Problem: determine the strain along [001] under uniaxial stress that gives MnFeNi2 (Pmmm) a density of 8.04 g/cm³ ± 0.01 g/cm³. Method: PBE, as run in VASP. For this question, the available settings are -3.6, -2.4, -1.2 and 0 % only.

We begin at 0 %, which yields 7.99 g/cm³. So far the value is too low. It is known that stretching a crystal usually lowers its density. The search therefore moves to −2.4 %, with the result 8.08 g/cm³. A straight line through the last two points puts the target near −1.3 %. We run at −1.2 %, the nearest available setting, and obtain 8.04 g/cm³. Since this value is within the tolerance, no further run is needed. In total, the search took three runs.